## Worked solution: a target maximum zone-centre phonon frequency without LO shift among crystals that contain zinc

Problem: which of 12 crystals that contain zinc has a maximum zone-centre phonon frequency without LO shift of 565.24 cm⁻¹, within 20.00 cm⁻¹? I calculate the maximum zone-centre phonon frequency without LO shift with LDA in the unnamed code, one candidate at a time. Here is the bulk modulus of each candidate as known from earlier calculations.

| candidate | structure | bulk modulus (GPa) |
|---|---|---|
| MnZnNiRh | Pmmm | 211.63 |
| MgZnO2 | P3m1 | 143.58 |
| Zn6SnO8 | Fm-3m | 168.54 |
| ZnHg2Te3 | Imm2 | 49.62 |
| Zn2Ge | antifluorite | 79.82 |
| ZnCdO2 | P3m1 | 130.28 |
| MnZnS2 | P4/mmm | 89.36 |
| ZnCo6GeC2 | P4/mmm | 272.47 |
| CaZnO2 | P3m1 | 109.39 |
| Na2MgZn | P6_3/mmc | 22.67 |
| ZnCd3Te4 | P-43m | 48.27 |
| Zn2HgSeS2 | Cm | 74.75 |

In earlier results for crystals that contain zinc, the maximum zone-centre phonon frequency without LO shift is mostly higher when the bulk modulus is higher. This tells me which candidate to try. I start with Zn2HgSeS2, whose maximum zone-centre phonon frequency without LO shift comes out as 334.93 cm⁻¹. The result is below the target. Next I try MgZnO2, whose bulk modulus is higher (143.58 GPa), and obtain 554.64 cm⁻¹. That matches the target of 565.24 cm⁻¹ within the tolerance, so I stop here.